Finding the pressure at which LiCd2Ge (F-43m) reaches a given density

Using PBEsol in CP2K, we search for the pressure at which the density of LiCd2Ge (F-43m) lies within 0.03 g/cm³ of 6.93 g/cm³. We are restricted to the settings 0, 1.5, 3 and 4.5 GPa, and no other runs can be performed.

A first calculation at 3 GPa yields 6.87 g/cm³. So far the value is too low. Since pressure raises the density, the next setting should lie on the side that corrects this, and we therefore try 4.5 GPa, which gives 7.02 g/cm³. Both neighbouring settings, 3 GPa and 4.5 GPa, miss the target of 6.93 g/cm³, one from each side, and neither comes within the tolerance. We therefore take the closer, 3 GPa, with 6.87 g/cm³. A linear estimate between the two results suggests that the target would be met at about 3.6 GPa, a setting not among those available.